The band gap of ZnInSiN3 (Cc) depends on the biaxial strain in the (001) plane. We look for the biaxial strain in the (001) plane at which it equals 2.648 eV, within 0.010 eV. All runs use G0W0@PBE in VASP. All crystal structures had been optimized with r2SCAN before the calculations. Only the settings -1.2, 0, +1.2 and +2.4 % are available for the calculations.

Step 1: run at +2.4 %. The value is 2.422 eV. A first result below the target at the outermost setting leaves only one direction open. The search therefore turns to +1.2 % and finds 2.573 eV.

The value moved toward the target without reaching it. So we go further, to 0 %. The result is 2.653 eV. This is within the tolerance. The search ends here. Interpolation between the calculated points gives about +0.07 % for exactly 2.648 eV.

The next table summarizes the runs described so far. They are listed in the order in which they were carried out.

| strain (%) | band gap (eV) |
|---|---|
| 2.4 | 2.422 |
| 1.2 | 2.573 |
| 0 | 2.653 |